## The density of Al5Ga3Sb4As4 (Cm) as a function of share of Ga replaced by In, with a search for a target value

At which share of Ga replaced by In does the density of Al5Ga3Sb4As4 (Cm) reach 4.54 g/cm³, within 0.01 g/cm³? I answer this with HISS+SOC calculations in the unnamed plane-wave code. Runs were possible only at 0, 33.3, 66.7 and 100 %, so the answer is limited to these settings.

The run at 66.7 % comes first and gives 4.60 g/cm³. As the value is too high and one run leaves the direction open, my second run is at 0 %, with 4.48 g/cm³.

A linear estimate from the last two runs puts the target near 33 %, so I run at 33.3 %, the closest available setting. It gives 4.54 g/cm³. This falls within the tolerance, so I ended the search.